Finding a crystal with a wanted formation energy among crystals of space group Imm2

The question is which of 11 crystals of space group Imm2 reaches a formation energy of −0.63 eV/atom, with a tolerance of 0.10 eV/atom. PBEsol calculations in Quantum ESPRESSO 7.5 test one candidate at a time. The table lists the volume per atom for each candidate, taken from earlier calculations.

| candidate | volume per atom (Å³) |
|---|---|
| Zn2HgSe2S | 23.224 |
| In2SeS2 | 26.492 |
| Ga2In3SbAs4 | 27.102 |
| LaScAl2O6 | 10.231 |
| SrHfAl2O6 | 10.273 |
| Zn2CdSe2S | 23.047 |
| BaHfAl2O6 | 10.893 |
| Sc3AlN4 | 12.348 |
| Mg2Hg3Se5 | 27.756 |
| ZrSi2Ge2C | 18.446 |
| CdHg2Te3 | 34.620 |

Within crystals of space group Imm2, volume per atom and formation energy mostly rise together in earlier results, with a larger volume per atom giving a higher formation energy. This guides which candidate comes next. First up is CdHg2Te3, with a result of −0.20 eV/atom. That is too high, so a crystal with a smaller volume per atom comes next: Mg2Hg3Se5, with 27.756 Å³. It gives −0.59 eV/atom. Its result matches the target of −0.63 eV/atom within the tolerance, and the search stops after two runs.